Here the question is which crystal among 11 crystals of space group R32 reaches a transverse speed of sound of 4.34 km/s, within 0.08 km/s. We calculate the transverse speed of sound candidate by candidate with HSE06 in the unnamed code. We can use the mean atomic mass, which is already known for all candidates, and which the table below lists.

| candidate | mean atomic mass (u) |
|---|---|
| TaNb2N3 | 68 |
| TaV2N3 | 54 |
| VMo2N3 | 47 |
| Pd3Se2 | 95 |
| Al2W3Mo3 | 112 |
| Al2Ru3Mo3 | 81 |
| TaMo2N3 | 69 |
| VW2N3 | 77 |
| Ta2VN3 | 76 |
| TaW2N3 | 98 |
| Al5Mo | 38 |

For crystals of space group R32, earlier results suggest that a higher mean atomic mass mostly goes with a lower transverse speed of sound. This trend helps us decide which candidate to try next.

We start with VW2N3, whose transverse speed of sound comes out as 4.18 km/s. The result lies below the target. Following the rule of thumb, we pick a crystal whose mean atomic mass is lower, namely TaMo2N3 (69 u), and obtain 4.31 km/s. This is the crystal we wanted, found after two runs.